Calculations with PET-OMat-S in UPET are made for one candidate at a time, to find which of 14 crystals of space group R-3m has an elastic constant C33 of 75.47 GPa within 10.00 GPa.

Earlier calculations give the following values of the mean nearest-neighbour distance for the candidates.

```
candidate,mean nearest-neighbour distance (Å)
TiTa2Nb2N5,2.187
CoNiW4,2.401
Ba2PBr,3.293
Co2NiIr,2.516
K4SnP2,3.033
Co2Ni4Pd,2.473
ZnSnTe2,2.987
ZrNb4N5,2.232
SrCoF6,1.916
TaVGe2,2.546
AlGaPt,2.561
Mg,3.170
V3Mo2N5,2.081
CrIn2FeCu4,2.636
```

Among crystals of space group R-3m, a lower elastic constant C33 is mostly seen where the mean nearest-neighbour distance is larger, according to earlier results. This guides the selection.

1. As the first candidate, Co2NiIr is calculated, and its elastic constant C33 comes out as 374.98 GPa.
2. The value lies above the target. The next candidate, Mg, has a larger mean nearest-neighbour distance (3.170 Å) and yields 56.56 GPa.
3. From a linear estimate through the last two results, the target corresponds to a mean nearest-neighbour distance of about 3.131 Å. The closest remaining candidate is K4SnP2, with 3.033 Å, which yields 19.61 GPa.
4. With K4SnP2, the search moves away from the target despite the rule of thumb, indicating that the mean nearest-neighbour distance is not all that counts. Further candidates are considered. As the value is too low, ZnSnTe2 is calculated next, its mean nearest-neighbour distance being smaller at 2.987 Å. The result is 71.14 GPa.

The target is met by this crystal, so no further candidates are examined.